In this exercise we look among 13 crystals with the wurtzite structure for one with a Debye temperature of 281.1 K, within 10.0 K. The Debye temperature is calculated for one candidate at a time with PET-OMat-S in UPET 0.3.1.

From earlier calculations we know the mean nearest-neighbour distance of each candidate, and these values are collected in the table that follows.

| candidate | mean nearest-neighbour distance (Å) |
|---|---|
| InP | 2.58 |
| MgO | 1.99 |
| AlP | 2.38 |
| MnSe | 2.57 |
| CdS | 2.57 |
| AlAs | 2.48 |
| AlSb | 2.70 |
| InAs | 2.68 |
| SiGe | 2.42 |
| InSb | 2.87 |
| GaAs | 2.49 |
| ZnSe | 2.49 |
| WN | 2.02 |

We can guide the search with a trend seen in earlier results for crystals with the wurtzite structure: where the mean nearest-neighbour distance is larger, the Debye temperature is mostly lower.

Our first choice is WN. Its Debye temperature is 379.2 K. Too high. A crystal with a larger mean nearest-neighbour distance should bring us closer, so we try AlP with 2.38 Å, which gives 539.2 K. Against our expectation, the result for AlP moved away from the target, a reminder that the mean nearest-neighbour distance is only a rough guide. The search continues. Since we are above the target, the next candidate should have a larger mean nearest-neighbour distance. We choose InSb, whose mean nearest-neighbour distance is 2.87 Å, and get 189.4 K. From the last two results, a linear estimate gives a mean nearest-neighbour distance of roughly 2.74 Å. Among the candidates left, AlSb is nearest with 2.70 Å. The result is 278.5 K. This matches the target of 281.1 K, so the search stops after four runs.